I looked among 10 crystals of space group Pm for a minimum direct gap of 1.297 eV, within 0.100 eV. The minimum direct gap was calculated for one candidate after another, with HSE06@PBE in GPAW 26.7.0. I had relaxed the crystal structures with PBE before these calculations. The known mean atomic mass of the candidates is as follows.

| candidate | mean atomic mass (u) |
|---|---|
| TaNb2AsO10 | 43 |
| HfSi5N8 | 31 |
| AlIn2AsN4 | 48 |
| ZnCdTeSe | 96 |
| Lu2SiGeO7 | 51 |
| Si2Ge3PbN8 | 42 |
| Si7SnC8 | 26 |
| CdSnO2 | 66 |
| Ga3BSb4N8 | 51 |
| Ge3PbTe2SeS | 99 |

I relied on a trend seen in earlier results for crystals of space group Pm: where the mean atomic mass is higher, the minimum direct gap mostly falls.

I started with Ge3PbTe2SeS, which gives 0.837 eV. Too low, so I looked for a lower mean atomic mass and took ZnCdTeSe (96 u). The result is 1.338 eV. I therefore take this crystal as the answer to the search, after two runs in total.